Target for BaZrO3 (cubic perovskite): lattice parameter a of 4.196 Å, tolerance 0.001 Å. The setting varied is share of O replaced by N. Calculations use PBEsol in VASP. The grid of settings is fixed at 0, 4.17, 8.33 and 16.67 %, so every run has to use one of these.

First run at 16.67 % gives 4.219 Å.
Starting at an end of the range gave a value that was too high. That leaves settings on one side only. The next run uses 8.33 % and gives 4.202 Å.
The last two runs put the target at about 5.4 % on a straight line. The closest setting, 4.17 %, gives 4.196 Å.
This result is close enough to 4.196 Å, and the search ends.

The table gives all runs described here, in chronological order.

| share replaced (%) | a (Å) |
|---|---|
| 16.67 | 4.219 |
| 8.33 | 4.202 |
| 4.17 | 4.196 |